Which of 8 crystals that contain gallium has a formation energy of −0.53 eV/atom, within 0.02 eV/atom? The formation energy was calculated with r2SCAN in VASP, one candidate at a time.

We already know the mean atomic mass for all candidates, as shown below.

```
candidate     structure  mean atomic mass (u)
Hf2Ga            I4/mcm                 142.2
Ga2BAs2P           Imm2                  55.2
GaInCu2O4          Imm2                  47.0
ScGa2            P6/mmm                  61.5
Ga2GeTe4          I-4m2                 103.2
AlGa2In2P5         C222                  55.1
AlGaIn6Sb6P2       Imm2                  98.6
AlGaAg2S4         I-42m                  55.1
```

For crystals that contain gallium, previous calculations suggest a simple rule: where the mean atomic mass is higher, the formation energy is mostly higher. The next candidate is picked accordingly.

First in line is Ga2GeTe4. Its formation energy is −0.06 eV/atom. The result lies above the target. We therefore moved to a lower mean atomic mass and tried ScGa2 (61.5 u), which gives −0.62 eV/atom. Too low, so we looked for a higher mean atomic mass. The choice is AlGaIn6Sb6P2, whose mean atomic mass is 98.6 u, and the result is −0.25 eV/atom. The search ends without a crystal to report. Its rule and the results so far say the mean atomic mass should lie between 61.5 u and 98.6 u, yet every candidate left untried falls outside that range. The nearest result was −0.62 eV/atom, for ScGa2. The target had been −0.53 eV/atom, and three runs were made in total.